Which of 15 crystals that contain chromium has a volume per atom of 13.0 Å³, to within 0.3 Å³? We calculate the volume per atom with PBE+U in VASP, one candidate at a time. We already have the mean atomic mass for all candidates. These values are listed here.

| candidate | structure | mean atomic mass (u) |
|---|---|---|
| Cr2Rh2O7 | Fd-3m | 38.3 |
| Li3CrFe2O6 | C2/m | 23.4 |
| ScCr2Mo4O17 | P-3m1 | 33.5 |
| Cr3AlFe2O8 | C2 | 30.2 |
| Ba3ZnCrO6 | R-3c | 56.9 |
| Ca2HfCrO6 | Pm | 40.7 |
| CsCrF5 | Pmc2_1 | 40.0 |
| Ti7Cr2Ag2O19 | C2/m | 32.0 |
| CsCrBeF6 | P2_1/m | 34.2 |
| KCrSbO4 | R-3 | 39.6 |
| RbMn2Cr2O8 | C2/m | 32.9 |
| Sr2CrGaO5 | Ima2 | 41.9 |
| Ba2Cr2SiO7 | P2_1 | 43.2 |
| Cs2CrOF4 | Cmcm | 51.2 |
| NaMn3Cr4O12 | Im-3 | 29.4 |

In earlier results for crystals that contain chromium, candidates with a higher mean atomic mass have mostly had a larger volume per atom, which points the search in a useful direction.

We calculate RbMn2Cr2O8 first and obtain 11.5 Å³.

Since this falls short, we choose a candidate with a higher mean atomic mass, namely Cr2Rh2O7 (38.3 u). Its result is 10.1 Å³.

This is a step in the wrong direction: Cr2Rh2O7 departs from the target despite the rule of thumb. So the mean atomic mass does not decide everything, and we carry on. To bring the value up, we pick Ba2Cr2SiO7, whose mean atomic mass of 43.2 u is higher. This yields 16.3 Å³.

From a straight line through the last two results, the target should lie at a mean atomic mass of about 40.6 u. Among the remaining crystals, Ca2HfCrO6 is closest with 40.7 u. Its result is 12.9 Å³.

The search is therefore over: this crystal meets the requirement.